Here we search for the thickness of a film with (100) faces that gives RuB2 (Pmmn) a density of states near the Fermi level of 0.248 states/eV per atom, within 0.004 states/eV per atom. Each run is a calculation with PBEsol in the unnamed code. One practical point before we go on: calculations can be done only at 5.7, 10, 14.3 and 18.5 Å.

The calculation at 14.3 Å comes first and gives 0.257 states/eV per atom.

We are above the target, and one run is not enough to know the direction. So the next run is at 18.5 Å, and it gives 0.246 states/eV per atom. Good, that lies within the tolerance of the target value. The search ends here.